Aim: find the biaxial strain in the (0001) plane at which the band gap of Al2GaAs2P (P3m1) reaches 0.957 eV, within 0.020 eV. Calculations with revPBE+D3(BJ) in GPAW 26.7.0 answer this. The structures used here come from a relaxation with PBE. That step came first. Calculations can be done at 0, +0.75, +1.5 and +2.25 % and at no other setting.

The first run, at 0 %, gives 1.221 eV. The value from the first run is too high. That run used an extreme setting, so only one direction is left. We take +1.5 % next. The result is 0.953 eV. This lies within the tolerance. The search is complete after two runs. Interpolation between the runs puts exactly 0.957 eV at about +1.478 %.